Using PET-OMat-S in UPET 0.3.1, we look for the biaxial strain in the (0001) plane at which GaIn3O6 (R3) reaches a mean nearest-neighbour distance of 2.0709 Å, allowing 0.0010 Å either way. Only a fixed set of settings is available for runs, namely -1.5, -0.75, 0, +0.75 and +1.5 %.

We start at -1.5 % and get 2.0641 Å. Given that stretching a crystal usually moves its atoms apart, and with the last value too low, the search moves on to -0.75 %. That run gives 2.0713 Å. This is close enough to 2.0709 Å: -0.75 % gives 2.0713 Å. That makes two runs altogether.